## Choosing the biaxial strain in the (001) plane for a desired volume per atom in Co2B (I4/mcm)

This section determines the biaxial strain in the (001) plane for which Co2B (I4/mcm) attains a volume per atom of 8.196 Å³, to within 0.010 Å³, using LDA calculations in VASP 6.6.1. It should be kept in mind that the runs are restricted to the settings 0, +1, +2 and +3 %.

Starting at 0 %, the calculation returns 8.126 Å³. Stretching a crystal usually gives it more volume, as is known from physics. With the current value too low, this fixes the side on which the next setting lies, and +2 % was therefore run. Its result was 8.280 Å³.

A straight line through the last two results reaches the target at about +0.9 %. The nearest available setting is +1 %, which gives 8.202 Å³. With this result the target of 8.196 Å³ is met within the tolerance, and the search ends.